**Searching crystals of three elements for the desired minimum direct gap**

Which of 11 crystals of three elements has a minimum direct gap of 4.58 eV, within 0.10 eV? The candidates were calculated one at a time with HSE06 in VASP 6.6.1 to answer this. The geometries were taken from an earlier relaxation with r2SCAN+D3(BJ). For every candidate, the table below gives the mean atomic mass, which was known beforehand.

```
candidate         mean atomic mass (u)
Hf2TiS6 (P-3m1)                   66.4
Sn2Se3S (P2/m)                    84.4
SnSeS (Pm)                        76.6
Al3B5N8 (Amm2)                    15.4
GePbBr6 (P312)                    94.9
BaSnF4 (P4/nmm)                   55.3
Bi2Te2S (R-3m)                   141.0
ZrSn3Se8 (P-3m1)                  89.9
ZrSnS4 (P-3m1)                    56.4
Bi6Te7Se2 (C2/m)                 153.7
ZrSeS (P3m1)                      67.4
```

Since earlier results for crystals of three elements mostly pair a higher mean atomic mass with a smaller minimum direct gap, candidates were chosen with this in mind.

1. SnSeS is taken first, and its minimum direct gap comes to 1.45 eV.
2. Since the result lies below the target, the next candidate has a lower mean atomic mass. It is BaSnF4, at 55.3 u, and it gives 4.54 eV.

This is the crystal the search was looking for, so no further candidates were examined.